We look among 10 point defects in crystals that contain iron for a change in volume per atom of 5.28 % within 0.10 %, calculating one candidate after another with EAM in LAMMPS 22 Jul 2025.

From earlier calculations, the candidates have the following distances to the site's neighbours.

| candidate | crystal structure | defect | mean distance to neighbours (Å) |
|---|---|---|---|
| FeNi3 | Cu3Au type | Co-doped, cell of 32 atoms | 2.5045 |
| FeNi | P4mm | 25% Al | 2.6875 |
| Fe6NiPt | Fm-3m | Pd-doped, cell of 32 atoms | 2.5999 |
| FeCo3Ni3Pt | P4mm | 8.33% Cu, −1.5% biaxial strain in the (001) plane | 2.5100 |
| Fe2CoPd | P4/mmm | 12.5% Cu | 2.5723 |
| Fe2Ni9Pt | Cmmm | 11.1% Al | 2.5635 |
| FeCo3 | P4/mmm | Pt-doped, cell of 32 atoms | 2.5425 |
| FeNi6Pt | P4/mmm | 8.33% Au | 2.5970 |
| ZrFe2 | cubic Laves | Cu-doped, cell of 24 atoms | 2.4499 |
| Fe3Ni13 | P-6m2 | Co-doped, cell of 48 atoms | 2.5023 |

Among point defects in crystals that contain iron, a larger distance to the site's neighbours has mostly gone with a larger change in volume per atom in earlier results, and the choice follows this. The first candidate is Fe2CoPd with 12.5% Cu, with a change in volume per atom of 0.24 %. Too low, hence FeNi with 25% Al, with distance to the site's neighbours 2.6875 Å, which is larger. It gives 5.22 %. So this crystal is the one sought.